## Volume per atom of TiTaNb5N7 (I4mm) as a function of pressure

A target volume per atom of 10.30 Å³, with a tolerance of 0.01 Å³, is set for TiTaNb5N7 (I4mm). The required pressure is located by calculations with PET-MAD-S 1.6 in UPET 0.3.1. Only the settings 0, 2, 4 and 8 GPa are available for runs.

At 0 GPa, a value of 10.58 Å³ is obtained in the first run. The value obtained so far is too high. Since pressure lowers the volume per atom, 4 GPa was run next, and 10.44 Å³ was obtained. By linear estimate, the target should be reached at about 8.0 GPa. The next run is therefore made at 8 GPa, which gives 10.30 Å³. The search is concluded after three runs. The setting 8 GPa gives 10.30 Å³, which meets the target of 10.30 Å³.